Target: an in-plane stress of 2.5 GPa for SrHfCu10 (P6/mmm), within 0.3 GPa. The biaxial strain in the (10-10) plane is varied, and each run is calculated with LDA in SIESTA. The available settings are limited to -1.5, -0.75, +0.75 and +1.5 %.

At -1.5 %, the first run yields -3.8 GPa. Because more stretching needs more tensile stress, a value that is too low points to the next setting, -0.75 %. It gives -1.6 GPa. A straight line through the two latest results meets the target near +0.65 %, so +0.75 % is run next. It gives 1.5 GPa. Fitting a straight line to the last two runs puts the target near +1.23 %. At +1.5 %, the nearest available setting, the result is 2.6 GPa. This lies within the tolerance, and the search is complete.